Our goal is a crystal with a density of 9.81 g/cm³, within 0.20 g/cm³, chosen from 10 crystals of two elements. The calculations use PBEsol+D3 in GPAW 26.7.0, and we run them for one candidate at a time. The following table gives the mean atomic mass of each candidate. These values are known before the search begins.

| candidate | mean atomic mass (u) |
|---|---|
| Al3Cu (P4/mmm) | 36.12 |
| PbO (P4/nmm) | 111.60 |
| Nb3Sn (Pm-3n) | 99.36 |
| TiAu (WC type) | 122.42 |
| NbRu (Cmmm) | 96.99 |
| Ti3Ta (Fm-3m) | 81.14 |
| NiSi2 (fluorite) | 38.29 |
| CuI (zinc blende) | 95.22 |
| AlNi (CsCl type) | 42.84 |
| SnTe (rock salt) | 123.16 |

Among crystals of two elements, a higher mean atomic mass mostly goes together with a higher density, as earlier results show. This gives us a useful hint for choosing the next candidate.

We begin the search with TiAu. The result is 12.81 g/cm³.

To bring the value down, a crystal with a lower mean atomic mass is needed. Ti3Ta, with a mean atomic mass of 81.14 u, gives 8.38 g/cm³.

Joining the last two results with a straight line points to a mean atomic mass near 94.47 u. We choose CuI, whose mean atomic mass of 95.22 u is closest, and get 6.13 g/cm³.

This is further from the target than before, which the rule of thumb did not predict for CuI. Clearly, other things besides the mean atomic mass play a part. We keep searching. Since the value is too low, a crystal with a higher mean atomic mass is chosen next. This is PbO, with 111.60 u, and it gives 9.80 g/cm³.

Because this result is within the tolerance, this crystal is the one we were looking for.